Which of 10 crystals of space group P-4m2 that contain phosphorus has a lattice parameter a of 3.4927 Å within 0.0200 Å? To answer this, candidates were calculated one after another using r2SCAN as implemented in the unnamed code.

The following table gives the known mean atomic mass for every candidate.

| candidate | mean atomic mass (u) |
|---|---|
| Al2GaInP4 | 45 |
| Ga2AsP | 61 |
| AlInP2 | 51 |
| Al2Ga2As3P | 56 |
| AlGa3P4 | 45 |
| GaBP2 | 36 |
| Ga3CuP2S2 | 50 |
| AlBP2 | 25 |
| GaInAsP | 73 |
| Al3AsP2 | 36 |

The choice of the next candidate draws on earlier results for crystals of space group P-4m2 that contain phosphorus, in which a higher mean atomic mass was mostly accompanied by a larger lattice parameter a. The calculation for Al3AsP2, the first candidate, gives 3.9207 Å. Being above the target, this result points to a lower mean atomic mass. AlBP2, with 25 u, was therefore calculated next and gives 3.4904 Å. This crystal meets the requirement, and no further candidates were examined.